I search for the strain along [100] under uniaxial stress that gives KNbO3 (Amm2) a band gap of 2.86 eV (tolerance 0.02 eV), calculating with SCAN in GPAW 26.7.0. Before these calculations I had relaxed all crystal structures with PBE. I can only run the calculations at -2, -1, 0, +1 and +2 %.

Starting point: 0 %, giving 2.65 eV. This falls short of the target. I do not yet know the direction, so the second run is at +1 %. Result: 2.57 eV. Drawing a straight line through the last two results, I expect the target near -2.6 %. I run the closest setting, -2 %, and get 2.86 eV. Close enough to 2.86 eV. I stop the search after three runs.